**PtPb (NiAs type): finding the biaxial strain in the (10-10) plane that gives a chosen mean nearest-neighbour distance**

For PtPb (NiAs type) I wanted the biaxial strain in the (10-10) plane at which the mean nearest-neighbour distance reaches 2.7886 Å, within 0.0010 Å. I searched for it with PBEsol calculations in VASP 6.6.1. Runs can be done at -1, -0.5, 0, +0.5 and +1 % and at no other setting.

My first run was at 0 %. It gave 2.7858 Å. The value so far is too low. Since stretching a crystal usually moves its atoms apart, I moved to +0.5 %, which gave 2.7924 Å. This search ended without a match. 0 % and +0.5 % are next to each other among the available settings, and their results enclose 2.7886 Å, yet both fall outside the tolerance. I record 0 % as the closest, with 2.7858 Å. Interpolating linearly between them puts the target at about +0.21 %.